The question addressed is at which share of Ge replaced by Sn the density of SiGe3O8 (P2/m) comes to 5.565 g/cm³, within 0.030 g/cm³. It is answered with MACE-MPA-0 calculations in MACE. Only the settings 0, 33.3, 66.7 and 100 % are available for runs.

The first run, at 33.3 %, gives 5.827 g/cm³. The value exceeds the target. Since the direction is not known from a single run, a second run is made at 0 %, giving 5.568 g/cm³. This is within the tolerance, and the search ends after two runs.